Searching among crystals of space group Cm that contain arsenic for a chosen effective hole mass

The question here is which of 12 crystals of space group Cm that contain arsenic has an effective hole mass of 0.12 mₑ, to within 0.01 mₑ. I calculated the effective hole mass of the candidates one after another with PBEsol, using Quantum ESPRESSO 7.5.

The minimum direct gap of every candidate is known from earlier calculations and is given in the following table.

| candidate | minimum direct gap (eV) |
|---|---|
| Ga7AsP6 | 1.54 |
| Al7AsP6 | 1.65 |
| In7AsP6 | 0.39 |
| AlGaInAs3 | 0.48 |
| Al3InSbAs3 | 0.85 |
| Al4Ga2AsP5 | 1.54 |
| AlGa3AsP3 | 1.45 |
| Al3GaSb3As | 0.37 |
| Al3Ga2AsP4 | 1.83 |
| Al3B3AsN5 | 1.10 |
| Al4Ga2As5P | 1.03 |
| Al3Ga3As4P2 | 1.06 |

Among crystals of space group Cm that contain arsenic, a larger minimum direct gap has in earlier calculations mostly gone together with a larger effective hole mass, and I relied on this to choose the next candidate.

1. I started the search with Ga7AsP6, whose effective hole mass came out as 0.19 mₑ.
2. That is too high. Moving to a smaller minimum direct gap, I calculated AlGa3AsP3, whose minimum direct gap is 1.45 eV, and found 0.20 mₑ.
3. With AlGa3AsP3, the value went the wrong way, despite the rule of thumb. I conclude that the minimum direct gap is not all that counts, and I continued with the remaining candidates. Since the result is above the target, the next candidate was Al3B3AsN5, with a smaller minimum direct gap of 1.10 eV. This gave 0.57 mₑ.
4. The calculation for Al3B3AsN5 departs from the rule of thumb, moving away from the target. Other factors besides the minimum direct gap evidently play a role. I proceeded with the search. Since the result is above the target, the next candidate was Al3GaSb3As, with a smaller minimum direct gap of 0.37 eV. This gave 0.12 mₑ.

This crystal is therefore the one I was looking for.